Setting the volume per atom of AgW6 (Fmmm) by varying the biaxial strain in the (100) plane

We ask at which biaxial strain in the (100) plane the volume per atom of AgW6 (Fmmm) reaches 16.40 Å³, within 0.03 Å³. We answer this with EAM calculations in LAMMPS 22 Jul 2025. Calculations are available only at -1.6, -0.8, 0, +0.8 and +1.6 %.

At +1.6 %, the first calculation yields 16.58 Å³.

The result to date is too high. The next step follows from the fact that stretching a crystal usually gives it more volume. Setting +0.8 % gives 16.41 Å³. At +0.8 %, we obtain 16.41 Å³. This satisfies the target of 16.40 Å³.